**Matching a required maximum atomic spin moment within a set of crystals that contain hafnium**

Our goal is a crystal with a maximum atomic spin moment of 1.377 μB, allowing 0.005 μB either way. There are 8 crystals that contain hafnium to choose from, and each calculation, done with TPSS in VASP, covers one of them. The structures used here were relaxed beforehand with PBEsol.

Here is the density of states near the Fermi level of each candidate, taken from earlier calculations.

```
candidate          DOS within 0.2 eV of the Fermi level (states/eV per atom)
Ca2HfRuO6 (C2/m)                                                       0.296
Sr2HfRuO6 (C2/m)                                                       0.262
HfRuSn2O6 (C2/m)                                                       0.340
HfVS4 (P-4m2)                                                          0.540
HfRuPb2O6 (C2/m)                                                       0.286
ZrHfVN3 (Imm2)                                                         0.364
SrHfRu2O6 (Fm-3m)                                                      0.642
ZrHf2Cr2N5 (R3m)                                                       0.246
```

Earlier results for crystals that contain hafnium show that those with a higher density of states near the Fermi level mostly have a smaller maximum atomic spin moment. We use this to guide the choice. As a first try we take ZrHfVN3. The calculated maximum atomic spin moment is 1.417 μB. Since the result exceeds the target, the next candidate has a higher density of states near the Fermi level. This is HfVS4 (0.540 states/eV per atom), which gives 1.376 μB. So this crystal is the one we were looking for.